At which thickness of a film with (010) faces does the electron affinity of Na2CdSnSe4 (C2/m) reach 3.25 eV, within 0.04 eV? This is determined by calculations with PBE0@PBE in GPAW 26.7.0. Geometries: relaxed earlier with PBEsol. The available settings are limited to 4, 6, 8 and 9.9 Å.

Starting at 9.9 Å, a value of 3.89 eV is found. Since the first run, at the outermost setting, came out too high, the search is confined to the settings on one side of it. The next run, at 8 Å, gave 3.33 eV. Not far enough yet. The next run is at 4 Å: 2.94 eV. The target lies between the results at 4 Å and 8 Å, so 6 Å is taken next. It gives 3.24 eV. The value is within the tolerance, and the search was stopped here, after four runs.